Adjusting number of layers to obtain a given minimum direct gap for InS (P6_3/mmc)

Using SIESTA 5.4.2 with LDA, I determine at which number of layers the minimum direct gap of InS (P6_3/mmc) is 0.9 eV, to within 0.1 eV. Before these calculations, I had relaxed the crystal structures with PBE+D3(BJ). The protocol allows runs at 1, 2, 3 and 4 layers and at no other settings.

At 1 layer, the first calculation yields 1.9 eV. The first run, at the extreme end of the available settings, gave a result that was too high, so only the settings on one side of it remain. I continue with 2 layers, which gives 1.3 eV. The value moved toward the target without reaching it, so I continue to 4 layers. It gives 0.9 eV. With this the target is met, and I close the search after three runs.